We look for a crystal with a minimum direct gap of 3.3 eV, within 0.1 eV, among 9 crystals of space group Amm2. Candidates are calculated one at a time with PBE, using Quantum ESPRESSO 7.5.

From earlier calculations, the volume per atom is already known for each candidate. The values are as follows.

```
candidate  volume per atom (Å³)
SrTi2SnO6                13.857
Ga4AsP3                  21.588
Ca2TiSnO6                13.949
Zr3TiO8                  11.255
MgCd2PbO4                17.384
NaTaO3                   12.529
Ba2TiSnO6                14.113
ScNbGe2O6                14.028
Sr2TiSnO6                13.203
```

The selection is guided by a trend seen in earlier results for crystals of space group Amm2: a larger volume per atom mostly comes with a smaller minimum direct gap.

The search begins with Sr2TiSnO6. Its minimum direct gap is 3.1 eV. Since the value is too low, the next choice is NaTaO3, with a smaller volume per atom of 12.529 Å³. The result is 3.3 eV. This is the crystal the search was looking for.